The search covers 12 crystals of four elements and stops at one whose band gap is 3.45 eV, within 0.10 eV. Calculations use vdW-DF2 in SIESTA 5.4.2, one candidate per run. The crystal structures were relaxed beforehand with a different method, PBEsol. For all candidates, the mean atomic mass is known beforehand:

| candidate | structure | mean atomic mass (u) |
|---|---|---|
| NiAg2GeO4 | Pmm2 | 51 |
| Ni3PtSiPb | P3m1 | 101 |
| ZrSiGe2O8 | C2/m | 33 |
| Ni3PtSiSn | P3m1 | 86 |
| SrSc2ZrO6 | R32 | 36 |
| Cs2AgSbCl6 | Fm-3m | 71 |
| InGaZnO4 | R3m | 45 |
| TiNi4SiO8 | F-43m | 31 |
| MnFeNiPt | Pmmm | 91 |
| NaLaTi2O6 | P4/mmm | 35 |
| K2LuAuI6 | Fm-3m | 121 |
| CaCdS2O8 | Amm2 | 29 |

In crystals of four elements, the band gap is mostly smaller when the mean atomic mass is higher, as earlier results show. The search uses this trend to pick candidates.

The first run, for NaLaTi2O6, yields a band gap of 2.01 eV. The result is too low, so the next candidate has a lower mean atomic mass: CaCdS2O8, with 29 u. It gives 3.51 eV. This crystal meets the target of 3.45 eV, found after two runs.